**Adjusting the pressure to reach a set band gap in Cs2InAgCl6 (Fm-3m)**

We sought the pressure at which the band gap of Cs2InAgCl6 (Fm-3m) reaches 0.581 eV to within 0.005 eV, using LDA calculations in PySCF 2.15.1. The crystal structures used in these calculations had previously been relaxed with PBE. Runs are available at 0, 0.5, 1, 1.5 and 2 GPa and at no other settings.

An initial calculation at 0 GPa returned 0.660 eV. An extreme setting was used for the first run, and its value exceeded the target. The remaining candidates therefore all lay to one side of it. Moving to 0.5 GPa gave 0.629 eV. The last two results, joined by a straight line, point to about 1.27 GPa. A calculation at the nearest available setting, 1.5 GPa, gave 0.583 eV. The result is within the tolerance, and no further runs were needed. In total the search took three runs.

A complete record of these runs, given in the order in which they were performed, appears in the table below.

\begin{tabular}{lr}
\hline
pressure (GPa) & band gap (eV) \\
\hline
0 & 0.660 \\
0.5 & 0.629 \\
1.5 & 0.583 \\
\hline
\end{tabular}